Runs with r2SCAN in the unnamed plane-wave code are used to find the biaxial strain in the (0001) plane at which InMo6S8 (R-3) reaches a density of 5.69 g/cm³. A deviation of up to 0.01 g/cm³ is accepted. We can run at -2.25, -1.5, -0.75 and 0 %. No other settings are possible.

The first run, at -2.25 %, gives 5.76 g/cm³. So far the result is too high. Since stretching a crystal usually lowers its density, the next run uses -0.75 %. The result is 5.69 g/cm³. This is close enough to the target of 5.69 g/cm³. The search is complete.